Calculations with PBE in GPAW 26.7.0 determine the thickness of a film with (110) faces at which Li3As (Fm-3m) has an electron affinity of 2.811 eV, to within 0.030 eV. Runs are available only at 6.5, 10.8, 15.2 and 19.5 Å.

First run, at 10.8 Å: 3.002 eV. The value is too high, and one run does not show the direction. A second run at 19.5 Å gives 2.744 eV.

Between 10.8 Å and 19.5 Å lies the target. At 15.2 Å the value is 2.819 eV. This meets the target of 2.811 eV within tolerance, so no further runs are needed.